Out of 9 crystals of four elements we seek one whose minimum direct gap is 0.945 eV to within 0.200 eV, computing the minimum direct gap for one candidate at a time with mBJ in VASP. Before these calculations, the crystal structures had been relaxed with r2SCAN.

The table gives the known mean atomic mass of all candidates.

| candidate | structure | mean atomic mass (u) |
|---|---|---|
| Al8Sb6AsP | Amm2 | 66 |
| ZnCu2SiTe4 | I-42m | 91 |
| MgPb4Se2S3 | Cm | 111 |
| NaCNO | R3m | 16 |
| Ba3HfSn2O9 | P4/mmm | 65 |
| LiGeBO4 | I-4 | 22 |
| AlGaBN3 | P3m1 | 25 |
| Si2GeSnO8 | Imm2 | 31 |
| KLaZr2O6 | Pmm2 | 46 |

For crystals of four elements, earlier results suggest that the mean atomic mass and the minimum direct gap mostly move in opposite directions. Candidates with a higher mean atomic mass are therefore expected to have a smaller minimum direct gap. We start with Ba3HfSn2O9. Its minimum direct gap comes out as 3.428 eV. The value is too high. We move to a higher mean atomic mass and take ZnCu2SiTe4 (91 u), which gives 0.807 eV. The result matches the target of 0.945 eV within the tolerance, and this crystal is the one sought. The search ends after two runs.